## Search over pressure for a target mean nearest-neighbour distance of HfSn3O8 (I-42m)

Calculations with PET-MAD-S 1.6 in UPET 0.3.1 were used to find the pressure giving HfSn3O8 (I-42m) a mean nearest-neighbour distance of 2.0107 Å, within 0.0006 Å. The set of settings was fixed in advance at 0, 2.5, 5, 7.5 and 10 GPa, so runs could be made at these values only.

The first run, at 0 GPa, gave 2.0155 Å. The next setting, 2.5 GPa, was chosen on the side indicated by the fact that pressure usually brings the atoms closer together, as the value so far was too high. It gave 2.0125 Å. The last two runs, joined by a straight line, met the target near 4.0 GPa. The next run used 5 GPa, as near as was available, and gave 2.0096 Å. Between the neighbouring settings 2.5 GPa and 5 GPa the result passed through 2.0107 Å, but no available setting came within the tolerance. The closest result, 2.0096 Å, came from 5 GPa. A linear estimate put the crossing at about 4.1 GPa.